## Selecting from crystals of space group I4/mmm by density

Using PET-OMAD-S in UPET, the density is calculated candidate by candidate until one of the 14 crystals of space group I4/mmm comes within 0.50 g/cm³ of 4.46 g/cm³.

Already available for all candidates is the mean atomic mass, given in this table.

```
candidate,mean atomic mass (u)
AlAu2,140.3
Y2BiO2,83.8
ZrAu2,161.7
NbW2,153.5
LiCuO,28.8
Sr2Hg,125.3
Ba3Sc2S6,63.1
NbPd3,103.0
W2Ge,146.8
SrLi2Ga2,48.2
Sc3InN4,38.2
TaAl2Cu,74.6
CuAuSn,126.4
Pt3Rh5,137.5
```

The choice of candidates follows a pattern seen in earlier results for crystals of space group I4/mmm: a higher mean atomic mass mostly comes with a higher density.

For NbPd3, the first candidate, the result is 11.43 g/cm³. With the result too high, Sc3InN4 follows, having a lower mean atomic mass of 38.2 u. It gives 5.51 g/cm³. Too high. The search turns to LiCuO, whose mean atomic mass of 28.8 u is lower, and finds 4.30 g/cm³. This crystal is the one that was looked for, found after three runs.